This section describes a search among 9 crystals of four elements for a shear modulus of 23.5 GPa, with a tolerance of 2.0 GPa. Calculations are performed with PET-MAD-S 1.6 in UPET, one candidate at a time. The mean nearest-neighbour distance of each candidate, known from earlier calculations, is listed below.

```
candidate	structure	mean nearest-neighbour distance (Å)
Ba4P2ClF	C2/m	3.17
Sc3Ga4InN8	P1	1.99
Cs2TiAg2Se4	P4_2/mcm	2.76
Zn4CdTe2S3	R3m	2.41
Th2BrN2Cl	P4mm	2.65
SrLaAuSi3	Amm2	2.67
Y3Al2InN6	P3m1	2.07
HfSi2Ge3N8	C2	1.77
Al2InAsP2	Imm2	2.43
```

For crystals of four elements, it is known from earlier results that a larger mean nearest-neighbour distance is mostly accompanied by a lower shear modulus. This trend is used to select the next candidate.

1. The first candidate is Al2InAsP2, for which a shear modulus of 38.4 GPa is obtained.
2. A larger mean nearest-neighbour distance is sought in the next candidate because the last result lies above the target. This leads to SrLaAuSi3, with 2.67 Å, which gives 38.4 GPa.
3. The last result exceeds the target. A candidate with a larger mean nearest-neighbour distance is therefore calculated: Cs2TiAg2Se4 (2.76 Å), which yields 13.4 GPa.

The search was ended at this stage. According to the guiding rule and the values computed so far, a mean nearest-neighbour distance between 2.67 Å and 2.76 Å would be required. None of the untried candidates has a mean nearest-neighbour distance in that range. The closest value, 13.4 GPa, was obtained for Cs2TiAg2Se4.